Here the question is which of 11 crystals that contain tin gives a formation energy of -0.461 eV/atom. A deviation of 0.080 eV/atom is allowed. The formation energy is calculated candidate by candidate, using SevenNet-0 in SevenNet 0.13.0.

The table lists the mean atomic mass of each candidate. These values are already known.

```
candidate    structure  mean atomic mass (u)
Sn2TeSe           R-3m                111.00
Si3Ge2Sn          P3m1                 58.04
SnSiO4            P6_3                 35.13
Hg2SnF6          P-31m                 70.43
NbInSn2O6       P4/mmm                 54.11
Li2CdSnS4        I-42m                 46.66
HfSiSn2O8         P3m1                 47.67
Sr2Mn2ZnSn3       I4mm                 88.33
CdSnSe2         P4/mmm                 97.27
SiGeSn2O8           P2                 38.84
ZrHf2SnO8        I-42m                 57.91
```

The choice is guided by earlier results. In crystals that contain tin, the mean atomic mass and the formation energy mostly rise together. A higher mean atomic mass points to a higher formation energy.

The first candidate is Hg2SnF6. Its formation energy comes out at -1.650 eV/atom. The value is too low. The next crystal, Sn2TeSe, has a higher mean atomic mass: 111.00 u. It gives -0.383 eV/atom. This is the crystal we were looking for.